## Finding the biaxial strain in the (001) plane that gives GeSnO4 (Pnc2) a chosen band gap

This section finds the biaxial strain in the (001) plane at which GeSnO4 (Pnc2) has a band gap of 1.16 eV, within 0.06 eV. The runs use rev-vdW-DF2 in CP2K. All structures had first been relaxed with r2SCAN. The available runs are limited to -3, -1.5, 0, +1.5 and +3 %.

At +1.5 %, the first run gives 1.04 eV. This is below the target. A second run, at 0 %, is needed to find the direction. It gives 1.32 eV. Between 0 % and +1.5 % there is no further setting. The target of 1.16 eV falls between their results, but neither lies within the tolerance. So the search stops here. The closer one is +1.5 %, giving 1.04 eV. A linear estimate places the target at about +0.9 %.